Here 12 films with (0001) faces are searched for an ionisation energy of 4.3 eV, within 0.2 eV, with one candidate at a time calculated by HSE06@PBE in GPAW 26.7.0. The structures used here had been relaxed beforehand with PBEsol. The table below summarises the band gap of the candidates, known from earlier calculations.

```json
[
  {"candidate": "In2O3(0001)", "crystal structure": "R-3c", "film": "14.5 Å", "band gap (eV)": 2.68},
  {"candidate": "Y2O3(0001)", "crystal structure": "P-3m1", "film": "17.3 Å", "band gap (eV)": 5.94},
  {"candidate": "MgSnO3(0001)", "crystal structure": "R-3", "film": "14.1 Å", "band gap (eV)": 4.59},
  {"candidate": "Rh2O3(0001)", "crystal structure": "R-3c", "film": "9.2 Å", "band gap (eV)": 1.68},
  {"candidate": "Si7Se2O12(0001)", "crystal structure": "–", "film": "13 Å, Se at the surface", "band gap (eV)": 3.62},
  {"candidate": "CO2(0001)", "crystal structure": "P3_221", "film": "4.6 Å", "band gap (eV)": 7.67},
  {"candidate": "SiO2(0001)", "crystal structure": "P3_221", "film": "7.3 Å", "band gap (eV)": 5.54},
  {"candidate": "Al2O3(0001)", "crystal structure": "–", "film": "11 Å, Al at the surface", "band gap (eV)": 6.57},
  {"candidate": "CaZn2Sb2(0001)", "crystal structure": "–", "film": "8 Å, Zn at the surface", "band gap (eV)": 0.90},
  {"candidate": "Lu2O3(0001)", "crystal structure": "P-3m1", "film": "11.3 Å", "band gap (eV)": 5.82},
  {"candidate": "SiGe(0001)", "crystal structure": "P6_3/mmc", "film": "6.4 Å, H-capped", "band gap (eV)": 2.11},
  {"candidate": "Rb3Sb(0001)", "crystal structure": "P6_3/mmc", "film": "22.3 Å", "band gap (eV)": 0.71}
]
```

The choice is guided by earlier results for films with (0001) faces: in these, a larger band gap mostly comes with a higher ionisation energy.

For Al2O3(0001), the first candidate, the result is 7.9 eV.

Since the result is too high, the next candidate has a smaller band gap. This is In2O3(0001), at 2.68 eV, and it gives 7.5 eV.

With the result above the target, Rb3Sb(0001) is chosen for its smaller band gap of 0.71 eV. It gives 2.5 eV.

By a linear estimate from the last two results, the target corresponds to a band gap of about 1.42 eV. The closest remaining candidate, Rh2O3(0001) at 1.68 eV, gives 6.0 eV.

A straight line through the last two results puts the target at a band gap of about 1.21 eV. Of those left, CaZn2Sb2(0001) comes nearest (0.90 eV), and it gives 5.4 eV.

Taken together, the results so far and the rule guiding the search place the sought crystal at a band gap between 0.71 eV and 0.90 eV. None of the candidates not yet computed falls in that range, so the search closes after five runs without a match. The nearest value came from CaZn2Sb2(0001), at 5.4 eV.